The aim is to find the biaxial strain in the (0001) plane at which InGeTe3 (R-3) has a density of 6.32 g/cm³ to within 0.02 g/cm³. Each run is a PET-MAD-S 1.6+D3(BJ) calculation in UPET 0.3.1. Calculations are available only at -4.5, -3, -1.5 and 0 %.

A first calculation at 0 % returns 6.11 g/cm³. The search moves to -3 %, because the value is too low and stretching a crystal usually lowers its density. The result there is 6.33 g/cm³.

With the result this close to 6.32 g/cm³, within the tolerance, no further runs are needed. The search took two runs. Between the runs, interpolation gives about -2.86 % for exactly 6.32 g/cm³.